**SiGeSnN4 (Pm): adjusting biaxial strain in the (100) plane to reach a given band gap**

The aim is to find the biaxial strain in the (100) plane at which SiGeSnN4 (Pm) has a band gap of 1.293 eV to within 0.030 eV, using PBEsol in VASP. Calculations can only be run at the following settings: -4.5, -3, -1.5 and 0 %.

Starting at 0 %, we obtain 1.531 eV.

Starting from an extreme setting gave a value above the target. That leaves only the settings on one side, and -1.5 % comes next, at 1.468 eV.

From the last two runs, a linear estimate gives roughly -5.7 %. The run at -4.5 %, the closest available, yields 1.192 eV.

A straight line through the last two runs reaches the target at about -3.4 %. The nearest available setting is -3 %, which gives 1.361 eV.

The search ends without a match. The results for -4.5 % and -3 %, which are neighbours, bracket 1.293 eV, yet both fall outside the tolerance. -3 % comes closest with 1.361 eV. Linear interpolation puts the target at about -3.6 %.

The full sequence of runs is set out below in the order in which they were made.

| strain (%) | band gap (eV) |
|---|---|
| 0 | 1.531 |
| -1.5 | 1.468 |
| -4.5 | 1.192 |
| -3 | 1.361 |